Target refractive index in crystals that contain strontium: candidate search

9 crystals that contain strontium are candidates. Goal: refractive index 2.525 within 0.030. The refractive index of each is computed in turn with PBEsol in the unnamed plane-wave code.

For each candidate, the minimum direct gap is already available from earlier calculations. Values are listed below.

| candidate | minimum direct gap (eV) |
|---|---|
| SrCaTi2O6 (I-42m) | 2.2 |
| Sr2HfSiO6 (Fm-3m) | 4.3 |
| Sr4GeSnO8 (C2/m) | 2.8 |
| SrC2 (C2/m) | 2.5 |
| CsSrI3 (cubic perovskite) | 3.8 |
| KSrCO3F (P-6m2) | 4.2 |
| BaSrZr2O6 (Fm-3m) | 3.2 |
| Ba2SrTi3O9 (Pm) | 2.4 |
| BaSrTi2O6 (Cm) | 2.4 |

The choice relies on earlier results for crystals that contain strontium: where the minimum direct gap is larger, the refractive index is mostly lower.

First candidate: KSrCO3F. Its refractive index is 1.541. The value is too low. SrCaTi2O6, with a smaller minimum direct gap of 2.2 eV, comes next and gives 2.514. This crystal satisfies the search for 2.525. Total: two runs.